**Matching a target band gap within films that contain indium**

Among 10 films that contain indium, I want one whose band gap is 1.19 eV, within 0.07 eV. I run PBE in VASP, one candidate after another.

From previous calculations, the candidates have the following mean nearest-neighbour distances:

<table>
<tr><th>candidate</th><th>crystal structure</th><th>film</th><th>mean nearest-neighbour distance (Å)</th></tr>
<tr><td>Al2GaIn2As5(11-20)</td><td>R3m</td><td>8.4 Å</td><td>2.522</td></tr>
<tr><td>Sc2AlIn2N5(010)</td><td>Imm2</td><td>9.1 Å</td><td>2.179</td></tr>
<tr><td>Ga2In3As4P(11-20)</td><td>R3m</td><td>4.2 Å</td><td>2.486</td></tr>
<tr><td>Ga2In3AsP4(11-20)</td><td>R3m</td><td>4.1 Å</td><td>2.414</td></tr>
<tr><td>Sc4GaIn(11-20)</td><td>P-6m2</td><td>9.9 Å</td><td>2.921</td></tr>
<tr><td>GaInSb2(010)</td><td>Cm</td><td>5.8 Å</td><td>2.938</td></tr>
<tr><td>MnAlInCu(110)</td><td>P4mm</td><td>6.3 Å</td><td>2.625</td></tr>
<tr><td>GaInP2(11-20)</td><td>R3m</td><td>4.1 Å</td><td>2.369</td></tr>
<tr><td>In5As3N2(001)</td><td>–</td><td>14 Å, N at the surface</td><td>2.540</td></tr>
<tr><td>InP(110)</td><td>zinc blende</td><td>10.4 Å</td><td>2.560</td></tr>
</table>

Previous results for films that contain indium link mean nearest-neighbour distance and band gap. Those with a larger mean nearest-neighbour distance mostly have a smaller band gap, and I choose on that basis.

I begin with GaInSb2(010) and get a band gap of 0.00 eV.

Below target. The next choice is InP(110), with a smaller mean nearest-neighbour distance of 2.560 Å, giving 1.05 eV.

A straight line through the last two results puts the target at a mean nearest-neighbour distance of about 2.510 Å. Of those left, Al2GaIn2As5(11-20) comes nearest, at 2.522 Å. It gives 1.17 eV.

This is the crystal I was looking for.